### Search over thickness of a film with (110) faces for a target mean nearest-neighbour distance in NiCu (P4/mmm)

The objective was a mean nearest-neighbour distance of 2.4454 Å (tolerance 0.0020 Å) for NiCu (P4/mmm), adjusted through the thickness of a film with (110) faces. Runs were done in GPAW 26.7.0 with PBEsol. Only the settings 3.5, 7, 10.5 and 14 Å were available for runs.

The search started at 14 Å, which gave 2.4505 Å. The initial setting was at one end of the range, and the result was too high. All remaining candidates lay on one side of it. The next run used 10.5 Å and gave 2.4445 Å. The tolerance was met, and the search ended here.